Search over the strain along [100] under uniaxial stress for Si3Ge (C2/m), target band gap 0.332 eV, tolerance 0.003 eV. Method GFN1-xTB, program tblite. The calculations can be done at -1.5, -0.75, 0, +0.75 and +1.5 % and at no other settings.

Run 1, at 0 %, gives 0.324 eV. With the value too low and only one run so far, the next run is at +0.75 %. It gives 0.337 eV. 0 % and +0.75 % are adjacent settings. The target 0.332 eV lies between their results, but neither is within tolerance. Closest: +0.75 %, with 0.337 eV. Linear interpolation between the two reaches the target at about +0.46 %.